This section describes a search for the biaxial strain in the (001) plane that brings the in-plane stress of LiGaSeS (I2_12_12_1) to 0.484 GPa, with a tolerance of 0.060 GPa. All runs use r2SCAN in the unnamed plane-wave code. The available settings are limited to -1.5, -0.75, +0.75 and +1.5 %, and no runs are possible at other values.

Starting at +1.5 %, the first result is 0.611 GPa. The value obtained so far is too high. Since more stretching needs more tensile stress, the next run is made with +0.75 %, which gives 0.315 GPa. No setting meets the tolerance. The target of 0.484 GPa lies between the results for the neighbouring settings +0.75 % and +1.5 %, but neither result is close enough. The closest is +1.5 %, with 0.611 GPa. A straight line between the two results reaches the target at about +1.18 %.